Which thickness of a film with (10-10) faces puts the electron affinity of InP (wurtzite) where we want it

The question is at which thickness of a film with (10-10) faces the electron affinity of InP (wurtzite) reaches 3.79 eV, within 0.03 eV. I answered it with HSE06 calculations in VASP. Before these calculations, the structures had been relaxed with a different method, PBEsol. For this one, runs can be done at 3.6, 7.2, 10.8 and 14.4 Å and nowhere in between.

The run at 3.6 Å is the starting point, and it yields 3.15 eV. Too low on the first try, and that try was already at one end of the range. So the remaining candidates all lie on one side, and the next run uses 7.2 Å, giving 3.64 eV.

We moved toward the target but didn't reach it, so I continued to 14.4 Å, which gives 3.80 eV. The result is within the tolerance around the target, which ends the search after three runs.